This search determines the pressure that gives SiPbP2 (P3m1) a mean nearest-neighbour distance of 2.35 Å within 0.01 Å. Each run is a PBE+D3(BJ) calculation in VASP. Results can be obtained for 0, 2, 4 and 8 GPa, and for no setting in between or beyond.

Starting at 4 GPa, the result is 2.32 Å. The last result is too low. Given that pressure usually brings the atoms closer together, the search moves to 2 GPa. This setting yields 2.33 Å. The last two runs define a straight line that meets the target at about -2.0 GPa. Running at the nearest available setting, 0 GPa, gives 2.35 Å. This is within the tolerance, and the search ends here.